The aim was to find the pressure at which the lattice parameter a of Ti2VCu3 (P3m1) reached 2.561 Å within 0.002 Å. This was determined from LDA calculations in the unnamed code. The grid of settings comprised 0, 2, 4, 6 and 8 GPa only.

The initial setting was 0 GPa, giving 2.572 Å.

Because pressure usually shortens the lattice parameters, and the result up to that point was too high, 2 GPa was chosen next. It gave 2.560 Å.

This agreed with the target of 2.561 Å within the tolerance, and no more runs were needed after two runs.

An interpolation of the results indicated that exactly 2.561 Å would be obtained at roughly 1.83 GPa.